Runs with PET-OMat-S in UPET 0.3.1 were used to locate the biaxial strain in the (0001) plane at which the mean nearest-neighbour distance of ZnCd5Se3S3 (P3m1) equals 2.5646 Å to within 0.0008 Å. Calculations can only be done at -1, -0.5, 0, +0.5 and +1 %.

I started at 0 %, which gives 2.5570 Å.

So far the value is too low. The next setting follows from the fact that stretching a crystal usually moves its atoms apart, which points to +0.5 %. Its result is 2.5608 Å.

The straight line through the two most recent points crosses the target at about +1.00 %. Running at +1 %, the nearest option, gives 2.5648 Å.

This is close enough to 2.5646 Å, and the search ends after three runs.